**Selection of a crystal with a chosen electron affinity from films that contain cadmium**

Candidates from a set of 13 films that contain cadmium are calculated in turn, with PBEsol in the unnamed plane-wave code, until one has an electron affinity within 0.05 eV of 4.84 eV.

The mean nearest-neighbour distance of each candidate is known from earlier calculations and is listed below.

\begin{tabular}{lrrr}
\hline
candidate & crystal structure & film & mean nearest-neighbour distance (Å) \\
\hline
CdF2(110) & fluorite & 21.0 Å & 2.3061 \\
MgCdHg3S5(100) & Imm2 & 4.1 Å & 2.4334 \\
In4CdSb4S(11-20) & R3m & 4.5 Å & 2.6770 \\
MgCdSeS(11-20) & P3m1 & 4.2 Å & 2.4296 \\
CdS(110) & zinc blende & 6.2 Å & 2.4681 \\
Zn3CdO4(11-20) & P3m1 & 6.6 Å & 1.9276 \\
Cd5TeSeS3(11-20) & R3m & 4.2 Å & 2.4984 \\
CdGeN2(010) & Pna2\_1 & 13.7 Å & 1.9295 \\
CdHgS2(100) & Pna2\_1 & 3.6 Å & 2.4432 \\
Zn2Cd2TeS3(11-20) & P3m1 & 4.0 Å & 2.3365 \\
Cd2TeSe(11-20) & P3m1 & 13.3 Å & 2.6487 \\
Zn4CdS5(11-20) & R3m & 5.8 Å & 2.2882 \\
ZnCdO2(11-20) & P3m1 & 6.8 Å & 1.9601 \\
\hline
\end{tabular}

For films that contain cadmium, earlier results indicate that the electron affinity is mostly smaller where the mean nearest-neighbour distance is larger. This serves as a guide.

Cd5TeSeS3(11-20) is calculated first and gives an electron affinity of 3.74 eV. Since the value is too low, the search moves to a smaller mean nearest-neighbour distance. CdGeN2(010), with 1.9295 Å, gives 4.85 eV. This is the crystal sought. The search ends after two runs.